My goal was a density of 3.795 g/cm³ for Li16Ta2N8O (R-3), within 0.007 g/cm³, by adjusting the biaxial strain in the (0001) plane. I did the calculations in MACE 0.3.16 at the MACE-MPA-0 level. I can't choose the setting freely. The runs can be done at -1.5, -0.75, 0, +0.75 and +1.5 % and at no other values.

I started at −0.75 % and got 3.765 g/cm³. The value so far was too low. Since stretching a crystal usually lowers its density, I knew which side to go to, and the next run at −1.5 % gave 3.797 g/cm³. This meets the target of 3.795 g/cm³ within the tolerance, and I ended the search after two runs. Interpolating between the runs, exactly 3.795 g/cm³ would be reached at about −1.453 %.